### A wanted change in volume per atom among silver-doped crystals that contain oxygen

The search is among 9 silver-doped crystals that contain oxygen. The target is a change in volume per atom of 3.67 %, within 0.10 %. Calculations are made singly, with MACE-MPA-0+D3(BJ) in MACE.

The distance to the site's neighbours of each candidate is known from earlier calculations. The values are listed below.

```
candidate    crystal structure                      defect  mean distance to neighbours (Å)
HfCdB2O6                   R-3  Ag-doped, cell of 40 atoms                           2.4091
Cd3Cu2Sn3O8                 C2  Ag-doped, cell of 32 atoms                           2.6556
Mn3Zn2O8                P6_3mc  Ag-doped, cell of 26 atoms                           2.1064
Ti3PbO7                 P2_1/m  Ag-doped, cell of 44 atoms                           2.4616
MgMoO4                    P2/c  Ag-doped, cell of 24 atoms                           2.2341
SiGeO4                  P2_1/c  Ag-doped, cell of 36 atoms                           2.0190
Cd2SeSO8                    Pm  Ag-doped, cell of 24 atoms                           2.3425
MgZn7O8                   Amm2  Ag-doped, cell of 32 atoms                           2.2386
BaTiO3                    Amm2  Ag-doped, cell of 40 atoms                           2.1540
```

For silver-doped crystals that contain oxygen, earlier results indicate that a larger distance to the site's neighbours mostly goes with a smaller change in volume per atom. The candidates are chosen with this in mind. The search begins with Ag-doped Mn3Zn2O8. It gives 2.77 %. The value is too low. The next candidate, Ag-doped SiGeO4, has a smaller distance to the site's neighbours (2.0190 Å). For it, 3.73 % is obtained. The target of 3.67 % is met by this crystal. The search stops here.